At which strain along [010] under uniaxial stress does the uniaxial stress of Co3NiSi8 (Cmmm) come to -1.7 GPa, within 0.3 GPa? This is answered with PBEsol in the unnamed plane-wave code. Values can be obtained at -2, -1, +1 and +2 %, but not in between.

At -2 %, the first run gives -3.1 GPa. So far the value is too low. It is known that more stretching needs more tensile stress. The search therefore moves to +1 %, which gives 1.4 GPa. A linear estimate from the last two runs puts the target near -1.1 %. The closest available setting is -1 %, which gives -1.5 GPa. This lies close enough to the target of -1.7 GPa. The search stops after three runs.